**Target effective electron mass: a search over sheets that contain selenium**

Which of 8 sheets that contain selenium has an effective electron mass of 0.21 mₑ, within 0.02 mₑ? The effective electron mass is calculated one candidate at a time with PBE in GPAW 26.7.0. The crystal structures were relaxed beforehand with PBEsol. The following table gives the minimum direct gap of every candidate. The values come from earlier calculations.

| candidate | minimum direct gap (eV) |
|---|---|
| Bi2Sb2Te5Se | 1.059 |
| HgSbSeS2 | 1.084 |
| Ge5SnSe3O3 | 1.793 |
| Mo2Se3S | 1.584 |
| Ge5SnTe3Se3 | 0.756 |
| Mo3Se2S4 | 1.712 |
| ScSbSe3 | 1.456 |
| Sc2Bi2Te5Se | 1.121 |

The choice is guided by earlier results for sheets that contain selenium. In these, the effective electron mass is mostly larger where the minimum direct gap is larger.

We start with Bi2Sb2Te5Se, which gives 0.10 mₑ. Too low. Next is Sc2Bi2Te5Se, whose minimum direct gap is larger at 1.121 eV. The result is 0.18 mₑ. The value is below the target, so we pick a larger minimum direct gap. ScSbSe3 has 1.456 eV and gives 0.21 mₑ. That is within the tolerance, so this crystal is the one sought. The search took three runs.